The aim was to find which of 10 crystals of three elements had a longitudinal speed of sound of 4.683 km/s, within 0.070 km/s. The longitudinal speed of sound was calculated for one candidate at a time with PET-OMat-S in UPET 0.3.1.

Known values of mean atomic mass for the candidates are listed below.

| candidate | structure | mean atomic mass (u) |
|---|---|---|
| HfCuN2 | I4_1/amd | 68 |
| Ga2InP3 | Imm2 | 58 |
| CrNiGe | P6_3/mmc | 61 |
| LuSc3Os8 | P3m1 | 153 |
| Ta2NbMo3 | P4/mmm | 124 |
| VW2Si6 | Immm | 65 |
| CuAuSn2 | Imm2 | 124 |
| Ge4SnPb | P3m1 | 103 |
| Fe2PdPt | Pmm2 | 103 |
| CoCu2Pt | P4mm | 95 |

Earlier results for crystals of three elements showed that those with a higher mean atomic mass mostly had a lower longitudinal speed of sound. This guided the choice of candidates.

The search started from Fe2PdPt, which gave 4.199 km/s. Since the value was too low, CoCu2Pt was calculated next, as its mean atomic mass of 95 u was lower. The result was 4.646 km/s. With this, the crystal matching 4.683 km/s had been found, after two runs.